## Finding the right strain along [110] under uniaxial stress for the density of Mn2ZnAu (P4/mmm)

For Mn2ZnAu (P4/mmm), we want a density of 10.84 g/cm³ (within 0.01 g/cm³) and ask which strain along [110] under uniaxial stress gives it. Calculations with PBEsol in GPAW were used to find out. The calculations could be done at -1, 0, +1 and +2 % only.

The first run, at +1 %, gives 10.76 g/cm³.

Since stretching a crystal usually lowers its density and our value was too low, it made sense to try -1 % next. That run gave 10.85 g/cm³.

We stopped here, since this result is within the tolerance. In total the search took two runs.

An interpolation between the runs puts the exact value of 10.84 g/cm³ at about -0.78 %.